### Identifying a crystal with the target effective hole mass among crystals that contain aluminium

To find an effective hole mass of 0.49 mₑ within 0.02 mₑ among 13 crystals that contain aluminium, candidates are calculated one at a time with r2SCAN in VASP.

Values of minimum direct gap for all candidates, taken from earlier calculations, are as follows.

```
candidate    structure  minimum direct gap (eV)
LuAlGa2O6           R3                    4.069
AlIn3AsP3           Cm                    1.391
Al5B2As7           R3m                    0.666
AlAs          wurtzite                    2.291
Al2GaIn5N8          Cm                    0.921
LaScAlN3          P3m1                    0.926
YScAl2N4          C2/m                    2.112
Al6Sb3As2P          Cm                    1.059
Al2Ga2InAs5        R3m                    0.718
AlGaAg2Te4         I-4                    1.143
Al2GaBiAs2       I-4m2                    0.705
Al5In3N8          P3m1                    0.756
Al2PN            P-4m2                    2.146
```

Among crystals that contain aluminium, a larger minimum direct gap has mostly gone with a larger effective hole mass in earlier results. The choice is guided by this.

For the first candidate, AlGaAg2Te4, the effective hole mass is 0.25 mₑ.

Being too low, the result calls for a larger minimum direct gap. AlIn3AsP3, with 1.391 eV, gives 0.21 mₑ.

Against the rule of thumb, AlIn3AsP3 moved the result away from the target. The minimum direct gap is evidently not the only factor, and the search goes on. A larger minimum direct gap should raise the result, so YScAl2N4 (2.112 eV) is calculated next, giving 0.48 mₑ.

The search therefore ends here, with this crystal as the one sought.